Which of 14 crystals of space group P-4m2 reaches a maximum zone-centre phonon frequency without LO shift of 698.3 cm⁻¹, within 20.0 cm⁻¹? We answer by computing candidates in turn with MACE-MPA-0 in MACE.

Previous calculations provide the mean nearest-neighbour distance for all candidates. The table below collects them.

<table>
<tr><th>candidate</th><th>mean nearest-neighbour distance (Å)</th></tr>
<tr><td>NbBiO4</td><td>2.17</td></tr>
<tr><td>HfTiTe4</td><td>2.88</td></tr>
<tr><td>Cr3Ga2Fe3C2</td><td>2.06</td></tr>
<tr><td>Al2Ni2CuRu</td><td>2.46</td></tr>
<tr><td>Co4Ni3Cu</td><td>2.49</td></tr>
<tr><td>V2CoNiSi2</td><td>2.34</td></tr>
<tr><td>CdHgS2</td><td>2.58</td></tr>
<tr><td>Nb2Co3Pt3</td><td>2.69</td></tr>
<tr><td>ZrHfGe2O8</td><td>1.95</td></tr>
<tr><td>Mn2Ni3Au3</td><td>2.68</td></tr>
<tr><td>In2Ni2SnSb</td><td>2.70</td></tr>
<tr><td>Ni3Cu3Sb2</td><td>2.67</td></tr>
<tr><td>WGeC2</td><td>1.99</td></tr>
<tr><td>ZrHfTa2O8</td><td>2.06</td></tr>
</table>

The choice of candidates follows a trend in earlier results for crystals of space group P-4m2. There, a larger mean nearest-neighbour distance mostly comes with a lower maximum zone-centre phonon frequency without LO shift.

The search begins with NbBiO4. Its maximum zone-centre phonon frequency without LO shift is 589.0 cm⁻¹. This falls short of the target. The next candidate has a smaller mean nearest-neighbour distance. We choose WGeC2, with 1.99 Å, which yields 577.5 cm⁻¹. WGeC2 departs from the expected trend. Its result lies further from the target. Other factors besides the mean nearest-neighbour distance must matter. Since the value is below the target, we try ZrHfGe2O8, with a smaller mean nearest-neighbour distance of 1.95 Å. This gives 699.9 cm⁻¹. This lies within the tolerance, so this crystal is the one looked for.